## Choice of biaxial strain in the (001) plane to reach a specified net spin moment per atom for Fe4Ni (Fmmm)

Using VASP with PBEsol, a series of runs is made to locate the biaxial strain in the (001) plane at which the net spin moment per atom of Fe4Ni (Fmmm) matches 1.87 μB to within 0.01 μB. Runs may be carried out at -2, -1, 0, +1 and +2 %, and at no other settings.

A first calculation at 0 % returns 1.91 μB. This is above the target, and a single run does not show which way to move, so a second run is made at -1 %. It gives 1.89 μB. Fitting a straight line to the last two results puts the target at roughly -2.0 %. The closest setting that can be used is -2 %, and it gives 1.86 μB. This falls within tolerance, so the search is complete after three runs.